Question: which shear strain between [110] and [001] brings the band gap of KNbO3 (P4mm) to 4.03 eV, within 0.02 eV? Method: evGW@r2SCAN in VASP 6.6.1. HSE06 was used for the preceding structure relaxation. Runs are available only at 0, +1.8, +3.6 and +5.4 %.

The first run, at 0 %, gives 3.51 eV. The search began at the end of the range. That first value was too low. So the remaining settings all lie on one side. Next comes +1.8 %, which gives 4.03 eV. This lies close enough to the target of 4.03 eV. The search stops after two runs.